For ZnBeO2 (P3m1), the band gap should be 4.226 eV, within 0.010 eV. Which thickness of a film with (11-20) faces gives this? HSE06 calculations in VASP are used to find out. The crystal structures were relaxed beforehand with a different method, PBE. We can run the calculation at 4.5, 5.9, 7.4 and 8.9 Å only.

At 8.9 Å, the first run gives 4.079 eV. The first run sat at an end of the range. Its value was too low. So only the settings on one side are left. We try 7.4 Å next and get 4.131 eV. The last step went the right way, but not far enough. The next run is at 4.5 Å, further on. It gives 4.271 eV. Between 4.5 Å and 7.4 Å the target is crossed. The next setting is 5.9 Å. It gives 4.231 eV. This is within the tolerance. The search ends.

All runs described above are listed here in order.

| thickness (Å) | band gap (eV) |
|---|---|
| 8.9 | 4.079 |
| 7.4 | 4.131 |
| 4.5 | 4.271 |
| 5.9 | 4.231 |